This section records a search among 10 crystals that contain sulfur for one with a mean nearest-neighbour distance of 2.5664 Å, within 0.0090 Å. Each candidate was calculated in turn with rVV10 in Quantum ESPRESSO 7.5.

The table below gives the known mean atomic mass of every candidate.

| candidate | structure | mean atomic mass (u) |
|---|---|---|
| Sc2Ge2Se2S3 | P3m1 | 54.4 |
| CS2 | rutile | 25.4 |
| TaWMoS6 | P3m1 | 72.6 |
| CdS | zinc blende | 72.2 |
| ZrS2 | CdI2 type | 51.8 |
| In2Bi2Te5S | Pm | 131.8 |
| HgPbS2 | P3m1 | 118.0 |
| Mo2Se3S | P-3m1 | 76.8 |
| Pt2TeSeS2 | P3m1 | 110.1 |
| MgS | P6_3mc | 28.2 |

I relied on a trend seen in earlier results for crystals that contain sulfur: where the mean atomic mass is higher, the mean nearest-neighbour distance is mostly larger as well.

The first candidate is TaWMoS6, and its mean nearest-neighbour distance comes out as 2.4582 Å.

Since the result is too low, the next candidate has a higher mean atomic mass. I chose Pt2TeSeS2 (110.1 u), which gives 2.5710 Å.

This crystal is the one I was looking for.